Choosing the biaxial strain in its plane for a set band gap in WMoO6 (single layer)

At which biaxial strain in its plane does the band gap of WMoO6 (single layer) reach 1.09 eV, within 0.03 eV? Calculations with PBEsol in SIESTA answer this. Results can be obtained at -2, -1, 0, +1 and +2 % only.

The first run, at 0 %, gives 0.92 eV.

This is below the target. To learn which way to go, a second run is made at +1 %. It gives 1.08 eV. The target is met at +1 %, with 1.08 eV. That took two runs.